### Finding the number of layers at which SnS2 (P6_3mc) reaches the wanted band gap

At what number of layers does the band gap of SnS2 (P6_3mc) come to 1.49 eV, within 0.01 eV? The runs below, done with PBE+D3 in GPAW 26.7.0, answer this. The crystal structures were relaxed beforehand with a different method, r2SCAN+D3(BJ). Keep in mind that we can run it at 1, 2, 3 and 4 layers, and at no other setting.

The first setting tried was 1 layer, and it gave 1.65 eV. Next comes 2 layers, with a result of 1.54 eV. The reason for this choice is that the first run, at an end of the available settings, gave a value that was too high, which leaves only one side open. Since the last step helped but didn't go far enough, I continued to 4 layers. The result was 1.42 eV. The target is between what 2 layers and 4 layers gave, so I chose 3 layers in between. That gave 1.49 eV. That meets the target within the tolerance, so there was no need to go further. In all, the search used four runs.

The runs described so far are listed below in the order they were made.

\begin{tabular}{lr}
\hline
layers & band gap (eV) \\
\hline
1 & 1.65 \\
2 & 1.54 \\
4 & 1.42 \\
3 & 1.49 \\
\hline
\end{tabular}